At what pressure does Ta2NbVC3 (R3m) reach a mean nearest-neighbour distance of 2.145 Å, within 0.001 Å? To find out, I run calculations with MACE-MPA-0 in MACE 0.3.16. Runs are possible only at the following settings: 0, 5, 10 and 15 GPa.

I start at 0 GPa, which gives 2.164 Å.
The value so far is too high. Since pressure usually brings the atoms closer together, the next run moves to 10 GPa, which gives 2.146 Å.
With 2.146 Å at 10 GPa, the target of 2.145 Å is met. The search used two runs.